## K2Se (antifluorite): uniaxial strain along z required for a target pressure

The uniaxial strain along z is sought at which K2Se (antifluorite) has a pressure of 0.48 GPa, within 0.04 GPa, using calculations with PBEsol in the unnamed code. Calculations are available only at -3, -2.5, -2, -1, -0.5, +0.5, +1.5, +2 and +2.5 %.

The first run, at -2 %, gives 0.37 GPa. Since stretching a crystal lowers the pressure in it and the present value is too low, -2.5 % is the natural next setting. It yields 0.47 GPa. This is close enough to the target, and two runs suffice.